### The formation energy of crystals of space group P2_1/c: locating a crystal with a wanted value

Here it is shown how one of 9 crystals of space group P2_1/c can be found with a formation energy within 0.100 eV/atom of -3.411 eV/atom. Each calculation is made with r2SCAN in GPAW 26.7.0 and covers a single candidate. The following table lists the mean atomic mass of each candidate, which is already known.

```
candidate   mean atomic mass (u)
SrVAs2                      72.1
LuScAl2Se6                  74.8
PdBi                       157.7
Y2Si2O7                     31.5
LuScAl2O6                   37.0
LuScAl2S6                   46.6
IrAs2                      114.0
ZrS2                        51.8
HfO2                        70.2
```

Among crystals of space group P2_1/c, a higher mean atomic mass has mostly been found together with a higher formation energy in earlier results. The search is guided by this rule.

1. The calculation is first made for SrVAs2, giving -0.814 eV/atom.
2. The result lies above the target. For this reason LuScAl2O6 is taken next, as its mean atomic mass is lower (37.0 u). A value of -3.342 eV/atom is obtained.

The target, -3.411 eV/atom, is met within the tolerance, so the search ends with this crystal after two runs.